Matching a chosen bulk modulus within a set of crystals of space group Pmm2

The question here is which of 14 crystals of space group Pmm2 has a bulk modulus of 78 GPa, within 4 GPa. We calculate the bulk modulus one candidate at a time, with PBEsol in SIESTA.

Here is the formation energy for each candidate, as found in earlier calculations.

| candidate | formation energy (eV/atom) |
|---|---|
| GaInBiAs | -0.049 |
| AlGaSbP | -0.233 |
| LaCoSeO2 | -1.871 |
| Zn2Cd2GeSnO8 | -1.474 |
| AlGaSbAs | -0.225 |
| AlBSbAs | 0.162 |
| WMoN2 | -0.657 |
| NiAg5Sn2 | 0.018 |
| AlGa2InSb4 | -0.102 |
| Al4As3P | -0.485 |
| GaInSbAs | -0.149 |
| GaInAsN | -0.091 |
| BaZr2PbO6 | -3.051 |
| InCuSeS | -0.446 |

Among crystals of space group Pmm2, a higher formation energy has mostly gone with a lower bulk modulus in earlier results, and the search uses this to choose candidates.

For GaInBiAs, the first candidate, we get 47 GPa. Too low, so we pick a candidate with a lower formation energy. Al4As3P has -0.485 eV/atom and gives 75 GPa. This crystal meets the target within the tolerance. The search took two runs in total.